This experiment searches 13 crystals of space group Pmn2_1 for a minimum direct gap of 1.9 eV, allowing 0.2 eV either way. Each candidate is calculated separately with HSE06@PBE, using GPAW. All calculations start from structures that were relaxed earlier with PBEsol.

As a guide, the mean atomic mass of each candidate, already known, is listed in the following table.

```
candidate,mean atomic mass (u)
InAlN2,42.5
GaHO2,25.7
GaCd2AgS4,66.3
AgAsF4,43.1
InCd2AgS4,72.0
AlHO2,15.0
MgCd2S3,57.6
ZnAg2SnS4,66.0
HfSnO4,60.2
LiGaS2,35.2
Li3AsO4,20.0
InHO2,37.0
LiGaSeS,46.9
```

Earlier results for crystals of space group Pmn2_1 show that those with a higher mean atomic mass mostly have a smaller minimum direct gap. This guides the choice of the next candidate.

1. Starting with LiGaS2, the calculated minimum direct gap is 2.6 eV.
2. The result lies above the target, which points to a higher mean atomic mass. The next candidate is InAlN2, with 42.5 u, and it gives 2.2 eV.
3. Joining the last two results by a straight line gives a mean atomic mass of roughly 48.0 u for the target. The nearest candidate left is LiGaSeS (46.9 u), and it gives 1.7 eV.

With this the search is complete. This crystal meets the target of 1.9 eV within the tolerance.